Calculations with PBEsol+DMFT in w2dynamics are used to identify which of 15 crystals that contain oxygen has a maximum lasting d-shell moment of 1.8 μB, within 0.2 μB. The candidates are treated one at a time. All values refer to crystal structures that had been relaxed with HSE06 in an earlier step. The DMFT results are for the paramagnetic state at 600 K.

The maximum instantaneous d-shell moment of each candidate is known from earlier calculations and is listed below.

| candidate | max. instantaneous moment of a d shell (μB) |
|---|---|
| Ba2RuBO6 (Fm-3m) | 2.6 |
| SrMnSO6 (P312) | 3.2 |
| MoO2 (fluorite) | 2.2 |
| La2InFeO6 (R-3) | 4.7 |
| MgTiO3 (R-3) | 1.2 |
| MnWO4 (P2/c) | 4.8 |
| MnSnO3 (R-3) | 4.9 |
| La2TiInO6 (R-3) | 1.3 |
| TiZn2SnO6 (R3) | 1.2 |
| Ba2RuBiO6 (Fm-3m) | 2.8 |
| SrMnTeO6 (P312) | 3.2 |
| TiGeO4 (I-4) | 1.2 |
| Ca2YRuO6 (C2/m) | 2.7 |
| BiFeO3 (R3c) | 4.7 |
| Ba2TlRuO6 (Fm-3m) | 2.7 |

Within crystals that contain oxygen, earlier results show a larger maximum lasting d-shell moment mostly accompanying a larger maximum instantaneous d-shell moment, which guides the selection.

A first calculation for Ba2TlRuO6 yields 2.4 μB. With the value too high, Ba2RuBO6 is chosen next for its smaller maximum instantaneous d-shell moment of 2.6 μB. Its result is 2.3 μB. Since the value is too high, a candidate with a smaller maximum instantaneous d-shell moment follows, namely MoO2 with 2.2 μB. The calculation gives 1.9 μB. This identifies the crystal sought, after three runs.